The search covers 13 crystals of two elements, with the goal of a density of 9.0 g/cm³ within 0.5 g/cm³. One candidate at a time is calculated with PBEsol+D3(BJ)+ATM, run in GPAW. The table below gives the known mean atomic mass of every candidate.

| candidate | structure | mean atomic mass (u) |
|---|---|---|
| NiPt | P4/mmm | 126.9 |
| CoPd3 | Cu3Au type | 94.5 |
| TiAl | WC type | 37.4 |
| HfC | NiAs type | 95.3 |
| NbW | Cmmm | 138.4 |
| Ti3Sn | Fm-3m | 65.6 |
| PtMo3 | Cu3Au type | 120.7 |
| CaC2 | I4/mmm | 21.4 |
| Ta2N | CdI2 type | 125.3 |
| TiPt3 | Cu3Au type | 158.3 |
| FeSi2 | P4/mmm | 37.3 |
| TiSi | Cmmm | 38.0 |
| AlNi | CsCl type | 42.8 |

In earlier results for crystals of two elements, candidates with a higher mean atomic mass have mostly had a higher density. This is used here to narrow the choice.

The first candidate is Ta2N, and its density comes out as 16.1 g/cm³.

The result lies above the target, so the next choice is Ti3Sn, with a lower mean atomic mass of 65.6 u. This gives 6.6 g/cm³.

A straight line through the last two results puts the target at a mean atomic mass of about 80.7 u. Of the candidates left, CoPd3 (94.5 u) comes nearest, and it gave 11.7 g/cm³.

What the results and the search rule suggest is a crystal with a mean atomic mass from 65.6 u to 94.5 u. No candidate that has not yet been tried lies in that interval. The search is therefore closed after three runs without a match, and the closest value reached was that of Ti3Sn, at 6.6 g/cm³.